TiCoSb (half-Heusler): finding the biaxial strain in the (001) plane that gives a chosen density

I looked for the biaxial strain in the (001) plane at which TiCoSb (half-Heusler) has a density of 7.58 g/cm³, allowing 0.02 g/cm³ either way, and used PBEsol in Quantum ESPRESSO 7.5 for every run. Runs can be done at -1.2, 0, +1.2 and +2.4 % and at no other setting.

The first run, at 0 %, gave 7.70 g/cm³. The current value is too high. Stretching a crystal usually lowers its density, so I chose +2.4 % as the next setting. It gave 7.45 g/cm³. Drawing a straight line through the last two results, I expected the target near +1.2 %. The closest setting I could use was +1.2 %, which gave 7.57 g/cm³. Since this lies within the tolerance, no further runs were needed. The search took three runs in total.